Among 9 tungsten-doped crystals, one is sought whose gap between filled and empty levels equals 0.894 eV to within 0.200 eV. Candidates are calculated one by one with HSE06 in the unnamed code. For each candidate, the distance to the site's neighbours is already available from previous calculations.

\begin{tabular}{lrrr}
\hline
candidate & crystal structure & defect & mean distance to neighbours (Å) \\
\hline
Sr2TiO4 & I4/mmm & W-doped, cell of 63 atoms & 1.956 \\
BaMoO4 & I4\_1/a & W-doped, cell of 24 atoms & 1.775 \\
MgMoO4 & C2/m & W-doped, cell of 24 atoms & 1.770 \\
HfO2 & P4\_2/nmc & W-doped, cell of 48 atoms & 2.024 \\
GaCuSe2 & I-42d & W-doped, cell of 40 atoms & 2.432 \\
SiN2 & Pa-3 & W-doped, cell of 48 atoms & 2.033 \\
Si2N2O & Cmc2\_1 & W-doped, cell of 60 atoms & 1.939 \\
CaF2 & fluorite & W-doped, cell of 24 atoms & 2.421 \\
CuInS2 & I-42d & W-doped, cell of 40 atoms & 2.320 \\
\hline
\end{tabular}

In earlier results for tungsten-doped crystals, the distance to the site's neighbours and the gap between filled and empty levels mostly move in opposite directions: a larger distance to the site's neighbours comes with a smaller gap between filled and empty levels. The search uses this.

1. The first candidate is W-doped MgMoO4. Its gap between filled and empty levels comes out as 5.440 eV.
2. Since the value is too high, the search moves to a larger distance to the site's neighbours. W-doped CuInS2, with 2.320 Å, gives 0.342 eV.
3. This is too low, so a crystal with a smaller distance to the site's neighbours is next: W-doped SiN2, with 2.033 Å. It gives 1.724 eV.

The search ends without a match. From the results so far and the rule guiding the search, the wanted crystal should have a distance to the site's neighbours between 2.033 Å and 2.320 Å. None of the untried candidates falls in that interval. The closest result was that of W-doped CuInS2, at 0.342 eV.